## Selection by mean nearest-neighbour distance from crystals that contain lanthanum

The search covers 10 crystals that contain lanthanum. Mean nearest-neighbour distance is calculated successively with SevenNet-0 in SevenNet 0.13.0 until a value within 0.04 Å of 2.45 Å is found. The following table lists the known mean atomic mass of each candidate.

| candidate | structure | mean atomic mass (u) |
|---|---|---|
| La2ZrFeS6 | Fm-3m | 62 |
| La2GaNi2As | Imm2 | 90 |
| LaTiFe4Si4 | C2/m | 52 |
| La2LuY3O9 | Cm | 58 |
| LaAlSi | I4_1md | 65 |
| RbLaAsCl | R3m | 84 |
| LaP | rock salt | 85 |
| LaAl2BiO6 | P4/mmm | 50 |
| LaScAl2O6 | P4/mmm | 33 |
| LiLa3In4 | I4mm | 110 |

The choice of the next candidate follows a trend seen in earlier results for crystals that contain lanthanum: a higher mean atomic mass mostly comes with a larger mean nearest-neighbour distance. First calculated: La2GaNi2As, with a mean nearest-neighbour distance of 2.67 Å. Too high. Next candidate with a lower mean atomic mass: RbLaAsCl (84 u), result 3.12 Å. The result for RbLaAsCl moved away from the target, contrary to the rule of thumb. Mean atomic mass is therefore not the only factor. Since the value is above the target, LaAl2BiO6 is chosen for its lower mean atomic mass (50 u). Result: 2.05 Å. Linear estimate from the last two results: mean atomic mass ≈ 63 u. Nearest remaining candidate: La2ZrFeS6 (62 u), result 2.47 Å. This crystal fits the search, which ends after four runs.